Selection by band gap among crystals of space group P-4m2

r2SCAN calculations in the unnamed code are used to identify, among 11 crystals of space group P-4m2, a crystal whose band gap equals 0.90 eV within 0.10 eV. One candidate is calculated at a time.

The formation energy of each candidate, as known from earlier calculations, is listed in the following table.

```
candidate        formation energy (eV/atom)
CsRb3Pt2Cl12                          -1.50
Cd2TeSe                               -0.65
LaTaO4                                -3.15
Sc2Ni3Ru3C2                           -0.32
TiTaC2                                -0.36
TaPt2Mo5                              -0.18
Ga3CuP2Te2                            -0.39
Zr4Hf2Ni3Pt3Ge6                       -0.95
VAl2Mo5                               -0.28
Ca2CdSe2F2                            -2.66
Ti2Pt2SiGe                            -1.02
```

For crystals of space group P-4m2, it is known from earlier results that the band gap is mostly smaller where the formation energy is higher. This relation is applied when candidates are chosen.

A value of 2.17 eV is obtained for CsRb3Pt2Cl12, the first candidate.

The value exceeds the target, so a candidate with a higher formation energy is chosen. For VAl2Mo5 (-0.28 eV/atom), 0.00 eV is obtained.

A linear estimate from the last two results puts the target near a formation energy of -0.79 eV/atom. The nearest remaining candidate, Cd2TeSe, with -0.65 eV/atom, yields 0.92 eV.

This result is within the tolerance, so this crystal was identified as the one sought.